### Selecting from crystals of the NiAs type by Fermi velocity

Which of 11 crystals of the NiAs type has a Fermi velocity of 4.76 ×10⁵ m/s, within 0.20 ×10⁵ m/s? To answer this, we calculate the Fermi velocity with PW91 in GPAW 26.7.0, one candidate at a time. These calculations start from structures that had been relaxed with PBEsol, not with the method used for the values themselves.

The mean atomic mass is already known for every candidate and is listed in the table below.

| candidate | mean atomic mass (u) |
|---|---|
| NiS | 45 |
| NiSb | 90 |
| CdTe | 120 |
| MnTe | 91 |
| PtTe | 161 |
| NiTe | 93 |
| SbTe | 125 |
| PtSn | 157 |
| ZnTe | 96 |
| NiAs | 67 |
| NiSe | 69 |

In earlier results for crystals of the NiAs type, the mean atomic mass and the Fermi velocity have mostly risen together, so that a higher mean atomic mass usually means a higher Fermi velocity. We follow this pattern when choosing the next candidate.

The search starts with PtTe, which gives 6.66 ×10⁵ m/s. This is above the target. A lower mean atomic mass should help. CdTe has a mean atomic mass of 120 u, and its result is 4.64 ×10⁵ m/s. This matches the target within the tolerance, so this crystal is the one we were looking for.